The biaxial strain in the (0001) plane required for LiAuF6 (R-3) to have a density of 5.39 g/cm³, within a tolerance of 0.01 g/cm³, is found through a series of r2SCAN calculations in the unnamed plane-wave code. Calculations are available only at the settings -1.6, -0.8, 0, +0.8 and +1.6 %.

At −1.6 %, the initial run gives 5.55 g/cm³. It is known that stretching a crystal usually lowers its density. As the result so far is too high, the search moves to 0 %, where the value is 5.44 g/cm³. A straight line through the last two runs reaches the target at about +0.73 %. The nearest available setting is +0.8 %, which gives 5.38 g/cm³. This satisfies the tolerance, which concludes the search.